Target: a formation energy of -2.34 eV/atom, within 0.09 eV/atom. Candidates: 11 crystals of three elements. Each is calculated in turn with PBE+U in VASP 6.6.1.

The mean atomic mass is known for all candidates and is given here.

```
candidate  structure  mean atomic mass (u)
FeCo2F9           P1                  28.7
Gd3Ni6Si2      Im-3m                  80.0
Rb3CoF6       I4/mmm                  42.9
Ni2Ag2F7        C2/m                  42.4
Eu3Ni6Au2      Im-3m                 109.3
EuPd4B4       P4_2/n                  69.0
GdMnSi2     I4_1/amd                  67.1
EuBi2S4         Pnma                  99.7
Li5V8O16         P-1                  24.1
Gd3IrRu       P6_3/m                 153.0
Eu3Pt7C2        R-3m                 153.8
```

Earlier results for crystals of three elements show that a higher mean atomic mass mostly goes with a higher formation energy. This guides the choice.

The search starts with GdMnSi2. The result is -0.55 eV/atom.

Too high. Next is a crystal with a lower mean atomic mass, FeCo2F9 at 28.7 u. Result: -2.36 eV/atom.

This crystal meets the target. Done.